**Which biaxial strain in the (110) plane gives GaAs (zinc blende) the wanted density**

Finding the biaxial strain in the (110) plane at which the density of GaAs (zinc blende) is 5.195 g/cm³, within 0.010 g/cm³, took several r2SCAN calculations in VASP 6.6.1, which I describe below. Runs are possible only at -1, 0, +1 and +2 %, so that is the set of settings to choose from.

To begin with I tried +2 %, which gave 5.121 g/cm³. Since the value was too low and stretching a crystal usually lowers its density, the sensible next step was 0 %. It gave 5.279 g/cm³.

The last two runs, joined by a straight line, point to about +1.1 %. I ran the nearest setting available, +1 %, which came out at 5.199 g/cm³. Since this lies within the tolerance, the search was complete after three runs.